**Finding the biaxial strain in the (0001) plane that gives GaAlN2 (P3m1) a chosen volume per atom**

Calculations with optB88-vdW in CP2K are used to find at which biaxial strain in the (0001) plane the volume per atom of GaAlN2 (P3m1) equals 11.059 Å³, within 0.040 Å³. Calculations are available only at -2.4, -1.2, 0, +1.2 and +2.4 %.

The first run, at +1.2 %, gives 11.458 Å³.

So far the value is too high. It is known that stretching a crystal usually gives it more volume, and this points to −1.2 % as the next setting. The calculation there gives 11.041 Å³.

This meets the target of 11.059 Å³ within the tolerance, which ends the search.

An interpolation between runs places exactly 11.059 Å³ at about −1.10 %.